At which biaxial strain in the (100) plane does the mean nearest-neighbour distance of Ni2PdPtSi4 (Pm) reach 2.333 Å, within 0.002 Å? This is answered here by calculations with PBE in CP2K 2026.2. For reference, the available settings are -2, -1, 0, +1 and +2 %, and no others.

At 0 %, the first calculation yields 2.346 Å. A value that is too high calls for a change of setting, and stretching a crystal usually moves its atoms apart. The next choice is −1 %, with a result of 2.337 Å.

Continuing in the same direction, the next run is at −2 %, with a result of 2.328 Å. Between −2 % and −1 %, two adjacent settings, the result passes the target of 2.333 Å without landing within the tolerance. The nearer one is −1 %, which gives 2.337 Å. A linear estimate places the target at about −1.4 %.